Finding the biaxial strain in the (0001) plane at which InCu2Ag3 (P-6m2) reaches a given density

For InCu2Ag3 (P-6m2), the density depends on the biaxial strain in the (0001) plane. Using PBE in VASP, we search for the biaxial strain in the (0001) plane that gives 9.38 g/cm³, within 0.03 g/cm³. Consider only -1.5, 0, +1.5 and +3 %, since runs at any other setting are not possible here.

The run at 0 % returns 9.19 g/cm³. The current result is too low. It is known that stretching a crystal usually lowers its density. The search therefore moves to −1.5 %, which gives 9.38 g/cm³. The value is accepted. In total, two runs were made.